This search aimed to find the strain along [010] under uniaxial stress that brings the density of MgZn6O7 (C2/m) to 6.53 g/cm³, within 0.01 g/cm³. All runs used PBEsol in VASP. Calculations could be set up at -2.4, -1.2, 0, +1.2 and +2.4 % and at no other settings.

We started at 0 %, which gave 6.46 g/cm³.

Because stretching a crystal usually lowers its density and the last result was too low, the next setting followed directly: -2.4 %. Its run gave 6.52 g/cm³.

It lay within the tolerance, and the search stopped there.